To identify which of 9 crystals that contain boron reaches a volume per atom of 16.6 Å³, within 0.5 Å³, the candidates are calculated in turn with PBE in VASP.

The table below gives the mean atomic mass, which is known beforehand for each candidate.

```
candidate    structure  mean atomic mass (u)
GaBBi2            P3m1                124.62
AlBSbAs           P3m1                 58.62
Ni5Au3Pd2B2      F-43m                 93.24
PdB3P3            Amm2                 33.11
V5B4C2            Cmmm                 29.27
V2IrB2            Pnnm                 63.14
ScFeB4            Pbam                 24.01
Ga2BP3              Pm                 40.53
LaIn3B4O12         R32                 35.93
```

Earlier results for crystals that contain boron show that a higher mean atomic mass mostly goes with a larger volume per atom. This is used to guide the choice.

For AlBSbAs, taken first, the volume per atom is found to be 21.1 Å³. The value lies above the target. The next candidate, PdB3P3, has a lower mean atomic mass (33.11 u) and yields 16.4 Å³. This crystal is therefore the one sought, and the search is ended.